**Search for the biaxial strain in the (001) plane at which MnS (I-4m2) reaches a target strain normal to the plane**

At which biaxial strain in the (001) plane does the strain normal to the plane of MnS (I-4m2) reach 2.91 %, within 0.30 %? Calculations with PBE in Quantum ESPRESSO answer this. Calculations can be run at -2, -1, +1 and +2 % only.

A first run at -1 % yields 1.35 %. The current value is too low. It is known that a crystal that is stretched in a plane usually gets thinner across it. The next setting is therefore -2 %, giving 2.72 %. This is within the tolerance. The search is complete after two runs.